Looking through crystals of space group C2/m for a target band gap

Which of 13 crystals of space group C2/m has a band gap of 1.1 eV, within 0.2 eV? We calculate the band gap with HSE06 in VASP 6.6.1, one candidate at a time. Before these calculations, the structures had been relaxed with another method, r2SCAN. The table below lists the mean atomic mass of each candidate, which is already known.

| candidate | mean atomic mass (u) |
|---|---|
| Sc4GeO8 | 29 |
| BaBiO3 | 79 |
| Y2Sc4Al3InN10 | 35 |
| MgTa2O6 | 54 |
| Pb4Te2SeS | 149 |
| HfTiSn2S8 | 60 |
| Cu3BiTe4 | 114 |
| Sc3In2N5 | 43 |
| NbCuS3 | 51 |
| LaSc6GaN8 | 37 |
| Sc2Al2InN5 | 33 |
| TaNbO5 | 51 |
| ZrTiO4 | 34 |

In earlier results for crystals of space group C2/m, the mean atomic mass and the band gap mostly move in opposite directions, so a higher mean atomic mass points to a smaller band gap. This guides the choice. We begin with BaBiO3. Its band gap comes out as 0.6 eV. That is too low. Moving to a lower mean atomic mass, we take MgTa2O6, whose mean atomic mass is 54 u. Its result is 6.0 eV. Too high. The next choice is HfTiSn2S8, with a higher mean atomic mass of 60 u, and it yields 1.0 eV. That is close enough to 1.1 eV, and the search among the crystals is complete.